## Worked example: the biaxial strain in the (10-10) plane at which AlBN2 (P3m1) reaches a given strain normal to the plane

For AlBN2 (P3m1) we seek the biaxial strain in the (10-10) plane that brings its strain normal to the plane to 2.12 %, allowing a tolerance of 0.20 %. The calculations are run with PBEsol in VASP. It should be borne in mind that the computations are limited to -2.4, -1.2, +1.2 and +2.4 %.

Starting at -1.2 %, the result is 0.88 %. Our value is too low at this stage. Since a crystal that is stretched in a plane usually gets thinner across it, the next setting to try is -2.4 %, and it gives 2.04 %. This meets the target of 2.12 % within the tolerance, and the search ends after two runs.